### Tuning the electron affinity of SnSb2Te4 (single layer) by biaxial strain in its plane

For SnSb2Te4 (single layer), we seek the biaxial strain in its plane giving an electron affinity of 4.341 eV, with a tolerance of 0.030 eV, from HSE06@PBE calculations carried out in GPAW. The crystal structures had been relaxed with PBEsol before these calculations. Calculations are available only at -1, 0, +1 and +2 %.

The first run, at 0 %, gives 3.999 eV. With the value too low and only one point available, the direction is unclear. A second run at −1 % gives 3.822 eV. A straight line through the last two runs reaches the target at about +1.9 %. The nearest available setting, +2 %, gives 4.331 eV. With this, the search for 4.341 eV is complete after three runs.